In this section, the pressure was sought at which the mean nearest-neighbour distance of Be (hcp) reached 2.173 Å to within 0.004 Å. The runs were made with PBEsol in GPAW. Only the settings 0, 4, 8, 12 and 16 GPa were open to calculation.

The value obtained in the first run, at 16 GPa, was 2.141 Å. Because pressure usually brings the atoms closer together, and the value up to this point was too low, 12 GPa was taken as the next setting. It yielded 2.158 Å.

By a linear estimate through the last two points, the target lay at about 8.5 GPa. At 8 GPa, the nearest setting that could be used, the result was 2.176 Å. Since the value was within the tolerance, the search concluded, having required three runs in all.